The task is to find which of 9 crystals of space group P3m1 has a maximum zone-centre phonon frequency without LO shift of 794.9 cm⁻¹, to within 10.0 cm⁻¹. The maximum zone-centre phonon frequency without LO shift is calculated for one candidate at a time with rev-vdW-DF2 in VASP. Previous calculations provide the mean nearest-neighbour distance for each candidate, as follows.

```
candidate,mean nearest-neighbour distance (Å)
GePbCO,2.06
Hf2Se3S,2.63
WMoTe3Se,2.68
ZrSeS,2.61
MoSeS,2.47
HfPtSe2S2,2.52
MgGeN2,1.89
NbWSe2S2,2.49
TiWTe3Se,2.69
```

The selection draws on earlier results for crystals of space group P3m1, in which a larger mean nearest-neighbour distance has mostly been accompanied by a lower maximum zone-centre phonon frequency without LO shift.

1. First candidate: HfPtSe2S2, giving a maximum zone-centre phonon frequency without LO shift of 312.8 cm⁻¹.
2. The value falls short of the target. We therefore moved to MgGeN2, whose mean nearest-neighbour distance is smaller at 1.89 Å, and obtained 797.6 cm⁻¹.

The result lies within tolerance of the target of 794.9 cm⁻¹, so the search closes with this crystal.